# Adjusting biaxial strain in the (111) plane to set the volume per atom of ZrCu (CsCl type)

Objective: find the biaxial strain in the (111) plane at which the volume per atom of ZrCu (CsCl type) reaches 17.344 Å³ within 0.030 Å³. Each run is a PBE calculation in GPAW. Runs are available only at the following settings: -1, 0, +1 and +2 %.

First run: setting 0 %, result 17.498 Å³.

The current result is too high. It is known that stretching a crystal usually gives it more volume. Accordingly, -1 % is chosen next. Result: 17.330 Å³.

This meets the target within the tolerance, which concludes the search.

Interpolation between the runs gives exactly 17.344 Å³ at about -0.92 %.